Problem: at which shear strain between [100] and [010] does the band gap of Zr3HfO8 (Pmm2) reach 3.975 eV, to within 0.010 eV? This is answered by calculations with PBEsol in CP2K 2026.2. All structures were first relaxed using PBE. Calculations can only be run at the following settings: 0, +2.25, +4.5 and +6.75 %.

A first calculation at 0 % yields 4.112 eV. The first run, at the outermost setting, gave a value that is too high. With that, the search can only move in one direction. Next comes +4.5 %, with a result of 3.979 eV. This falls within the tolerance, which ends the search.